This entry searches 10 crystals of space group P-62m for an elastic constant C44 of 17 GPa, within 2 GPa. Each candidate is calculated in turn with SevenNet-0 in SevenNet. The mean nearest-neighbour distances of the candidates come from earlier calculations. They are as follows.

| candidate | mean nearest-neighbour distance (Å) |
|---|---|
| HfFePb | 2.7451 |
| YGaPb | 2.9787 |
| Ru6Si2B | 2.3485 |
| Lu3Sc5Te | 3.1097 |
| Hf3Co3Si2Ge | 2.5138 |
| ThAlRh | 2.8189 |
| Ti3Co3Si2Ge | 2.4205 |
| Zr3Co3Si2Ge | 2.5366 |
| Zr3Cu4Pb2 | 2.6138 |
| BaLiBi | 3.3396 |

Earlier data on crystals of space group P-62m link the mean nearest-neighbour distance to the elastic constant C44. A larger mean nearest-neighbour distance there mostly means a lower elastic constant C44. This directs the search.

1. The first run is for Zr3Cu4Pb2. Its elastic constant C44 is 40 GPa.
2. This is too high. A crystal with a larger mean nearest-neighbour distance is next: ThAlRh, with 2.8189 Å. It gives 19 GPa.

This crystal is the match. The search took two runs.